Problem: which of 11 films that contain tin has a work function of 4.789 eV, within 0.040 eV? The work function is calculated with rev-vdW-DF2 in CP2K 2026.2, one candidate at a time.

Earlier calculations give the mean nearest-neighbour distance for each candidate, as listed below.

```
candidate        crystal structure                     film  mean nearest-neighbour distance (Å)
AlSn2P3(100)                     –  12 Å, Al at the surface                               2.4928
Au3Sn8Bi4(001)                   –  10 Å, Bi at the surface                               2.8604
KSnAs(10-10)                P6_3mc                   10.7 Å                               2.9213
GeSn2P3(100)                     –  12 Å, Ge at the surface                               2.5394
Au3Sn8Sb4(001)                   –  10 Å, Sb at the surface                               2.8543
SnP(100)                         –  12 Å, Sn at the surface                               2.6274
Sn2TeSe(001)                     –  12 Å, Te at the surface                               2.9374
InSn2P3(100)                     –  12 Å, In at the surface                               2.6444
AuSn4(001)                       –  10 Å, Sn at the surface                               2.8309
PdSn(001)                     Pnma                   12.6 Å                               2.7151
CuAgAu2Sn2(001)               Immm                   20.3 Å                               2.7878
```

Earlier results for films that contain tin show that those with a larger mean nearest-neighbour distance mostly have a smaller work function. This guides the choice of the next candidate. First candidate: AuSn4(001), with 4.334 eV. Too low. Next is a crystal with a smaller mean nearest-neighbour distance, namely PdSn(001) (2.7151 Å), which gives 4.354 eV. Too low, so a smaller mean nearest-neighbour distance is chosen: InSn2P3(100), at 2.6444 Å. Result: 4.771 eV. The tolerance is met, and the search ends with this crystal.